Among 12 crystals of space group P3m1, the one with a maximum zone-centre phonon frequency without LO shift of 152 cm⁻¹, within 30 cm⁻¹, is sought. The maximum zone-centre phonon frequency without LO shift is calculated with CHGNet 0.3.0 in the chgnet package for one candidate at a time. For each candidate, the volume per atom obtained in earlier calculations is shown below.

| candidate | volume per atom (Å³) |
|---|---|
| MgCoO2 | 12.265 |
| ZnCdTe2 | 32.660 |
| AlGaSbAs | 26.341 |
| CsInWMoO8 | 22.020 |
| ZrHfGeO6 | 10.602 |
| MgCuO2 | 11.866 |
| AlBN2 | 8.211 |
| AlIn3As3N | 24.169 |
| GaInSb2 | 33.157 |
| MgCdSn4O6 | 18.303 |
| ZrHfSiO6 | 10.174 |
| Mg5CoO6 | 12.305 |

The choice of candidates is guided by earlier results for crystals of space group P3m1, in which a larger volume per atom mostly goes with a lower maximum zone-centre phonon frequency without LO shift.

A first calculation is made for Mg5CoO6, yielding 549 cm⁻¹.

A larger volume per atom is sought in the next candidate because the last result lies above the target. This leads to AlIn3As3N, with 24.169 Å³, which gives 484 cm⁻¹.

This result is above the target, so a crystal with a larger volume per atom is taken next: GaInSb2, whose volume per atom is 33.157 Å³. It gives 143 cm⁻¹.

The target is thereby met within the tolerance, and this crystal is taken as the one looked for.